The aim is to find the strain along [001] under uniaxial stress for which Ba2SnO4 (I4/mmm) has a density of 6.61 g/cm³, to within 0.01 g/cm³. Calculations with rigid-ion Morse, carried out in LAMMPS, serve this purpose. Results can be obtained at -0.8, 0, +0.8 and +1.6 %, and at no other settings.

The starting point is 0 %, which gives 6.63 g/cm³.

It is known that stretching a crystal usually lowers its density. As the value at this stage is too high, the search proceeds to +1.6 %, which gives 6.57 g/cm³.

According to a linear estimate from the last two runs, the target lies at about +0.53 %. The calculation is carried out at +0.8 %, the nearest available setting, and produces 6.60 g/cm³.

The result is therefore close enough to the target of 6.61 g/cm³, and the search ends after three runs.

For reference, the runs are tabulated below in the order of their execution.

| strain (%) | density (g/cm³) |
|---|---|
| 0 | 6.63 |
| 1.6 | 6.57 |
| 0.8 | 6.60 |